CaF2 (fluorite): finding the share of Ca replaced by Cd that gives the wanted lattice parameter a

At which share of Ca replaced by Cd does the lattice parameter a of CaF2 (fluorite) reach 5.461 Å, within 0.002 Å? I answered this with HSE06 calculations in VASP. Runs are possible at 0, 25, 50, 75 and 100 % and at no other settings.

At 75 % the result is 5.444 Å. The value is below the target. To see which direction raises it, I ran 25 % next and got 5.467 Å. Between 25 % and 75 % lies the target, so 50 % is next: 5.457 Å. I stopped here without a setting that works. The neighbours 25 % and 50 % give results on either side of 5.461 Å, and neither falls within the tolerance. 50 % comes closest with 5.457 Å. Interpolating linearly between them gives about 40 %.